Which of the crystals that contain calcium has the wanted volume per atom

We look among 12 crystals that contain calcium for one with a volume per atom of 16.3 Å³, within 0.6 Å³. Each candidate is calculated separately with PET-MAD-S 1.6+D3(BJ) in UPET.

The following table gives the known mean atomic mass of each candidate.

```
candidate      structure  mean atomic mass (u)
Ca2Mg4Bi3P            Cm                  83.5
Na2CaH2Cl2        P4/mmm                  22.7
CaMg3F8             Immm                  22.1
CaC2                C2/c                  21.4
CaS            rock salt                  36.1
Ca4ZnO5           I4/mmm                  30.6
Ca3MgCl8            C2/m                  35.7
SrCaZrTiO6           I-4                  36.3
CaV2O6              C2/m                  26.4
CaAlPO            P6_3mc                  28.5
CaMgZn2Sn2Se8         C2                  76.0
CaClF             P4/nmm                  31.5
```

Earlier results for crystals that contain calcium show that those with a higher mean atomic mass mostly have a larger volume per atom. We use this to decide which candidate to try next.

The first calculation, for CaAlPO, gives 17.2 Å³. The value exceeds the target, so Na2CaH2Cl2, with a lower mean atomic mass of 22.7 u, comes next and gives 23.0 Å³. Against the expected trend, Na2CaH2Cl2 takes us further from the target. The mean atomic mass alone does not decide the outcome, and we go on. Since the result exceeds the target, the next candidate should have a lower mean atomic mass. This is CaC2 (21.4 u), which gives 16.1 Å³. After three runs, CaC2 gives 16.1 Å³ and meets the target, so we stop.